**Adjusting the thickness of a film with (10-10) faces to bring AlN (P6_3/mmc) to a target ionisation energy**

At what thickness of a film with (10-10) faces does the ionisation energy of AlN (P6_3/mmc) reach 4.540 eV, within 0.020 eV? To be settled by revPBE+D3 calculations in SIESTA 5.4.2. All crystal structures had first been relaxed with PBE. Possible settings for the runs: 5.7, 8.6, 11.5 and 14.3 Å only.

Starting at 8.6 Å gives 4.657 eV. That is above the target. With only one point the direction is unclear, so a second run at 5.7 Å, giving 4.945 eV.

The value moved the wrong way. Switched to the opposite side, 14.3 Å, which gives 4.477 eV. With the target between the values at 8.6 Å and 14.3 Å, the next run is at 11.5 Å. That gives 4.535 eV. Inside the tolerance, so search finished. Total: four runs.